At what pressure does the volume per atom of YGaN2 (P-4m2) reach 13.97 Å³, within 0.04 Å³? Calculations with r2SCAN in VASP are used to answer this. The settings open to calculation are restricted to 0, 2.5, 5 and 7.5 GPa.

The search begins at 0 GPa, which gives 14.65 Å³. It is known that pressure lowers the volume per atom. With the current value too high, the appropriate next setting is therefore 5 GPa, giving 14.17 Å³. The straight line through the two most recent results meets the target at about 7.1 GPa. The nearest possible setting is 7.5 GPa, and it gives 13.95 Å³. That result lies within the tolerance, and the search is complete.

The runs described above are listed below in the order in which they were carried out.

| pressure (GPa) | volume per atom (Å³) |
|---|---|
| 0 | 14.65 |
| 5 | 14.17 |
| 7.5 | 13.95 |